## Matching a wanted density within crystals of two elements

We search 10 crystals of two elements for a density of 6.89 g/cm³, within 0.20 g/cm³, calculating one candidate after another with PBE in the unnamed plane-wave code. Here is the mean atomic mass of every candidate, which we know beforehand.

```
candidate    structure  mean atomic mass (u)
Si2B              Pnnm                 22.33
K3S2              R-3c                 36.28
Ti2H          P6_3/mmc                 32.25
Ca2Se            P-6m2                 53.04
Cu2Sn            P-3m1                 81.93
Cd3S        Cu3Au type                 92.32
Pd2Re           I4/mmm                133.02
Cu3Cl       Cu3Au type                 56.52
CaCo       zinc blende                 49.51
ZnO        zinc blende                 40.69
```

We can use what is known for crystals of two elements. In earlier results, those with a higher mean atomic mass mostly had a higher density, so that is how we pick.

Starting with Cu3Cl, we get 6.64 g/cm³. Below the target, so a higher mean atomic mass is next: Cu2Sn with 81.93 u. Result: 6.91 g/cm³. So this crystal is the one we were looking for.